Searching among point defects in crystals that contain molybdenum for a given change in volume per atom

Task: among 15 point defects in crystals that contain molybdenum, find one with a change in volume per atom of 2.112 % ± 0.200 %. Each candidate is calculated separately with MACE-MPA-0+D3(BJ) in MACE. The candidates and their distances to the site's neighbours, as obtained in earlier calculations:

| candidate | crystal structure | defect | mean distance to neighbours (Å) |
|---|---|---|---|
| W3MoSe7S | P3m1 | Br-doped, cell of 48 atoms | 2.635 |
| MoSe2 | P6_3/mmc | Ir-doped, cell of 24 atoms | 2.527 |
| WMo2S6 | Cm | V-doped, cell of 27 atoms | 2.353 |
| WMoSeS3 | P3m1 | Fe-doped, cell of 24 atoms | 2.291 |
| WMoTeSe3 | P3m1 | I-doped, cell of 36 atoms | 2.758 |
| W3MoTe2Se6 | P3m1 | Cl-doped, cell of 48 atoms | 2.486 |
| W3MoTe4Se4 | P3m1 | Br-doped, cell of 36 atoms | 2.664 |
| WMo3Te2Se6 | P3m1 | Br-doped, cell of 36 atoms | 2.657 |
| W2Mo2SeS7 | Cm | Sb-doped, cell of 24 atoms | 2.568 |
| Mo2TeSe3 | P3m1 | S-doped, cell of 24 atoms | 2.421 |
| WMoTe2Se2 | P3m1 | Sc-doped, cell of 24 atoms | 2.711 |
| Mo2TeSe2S | P3m1 | P-doped, cell of 24 atoms | 2.428 |
| Mo2Se3S | P-3m1 | Nb-doped, cell of 36 atoms | 2.517 |
| Mo2SBr2 | Cmcm | Se-doped, cell of 30 atoms | 2.541 |
| WMoS4 | P-6m2 | P-doped, cell of 24 atoms | 2.413 |

Among point defects in crystals that contain molybdenum, a larger distance to the site's neighbours has mostly gone with a larger change in volume per atom in earlier results, and the search uses this.

First run: Br-doped W3MoSe7S, giving 1.153 %.

Since that is too low, Sc-doped WMoTe2Se2, with a larger distance to the site's neighbours of 2.711 Å, is next. Result: 1.607 %.

The result is below the target. We move to a larger distance to the site's neighbours and take I-doped WMoTeSe3 (2.758 Å), which gives 2.251 %.

This crystal matches the target value 2.112 %, so the search stops after three runs.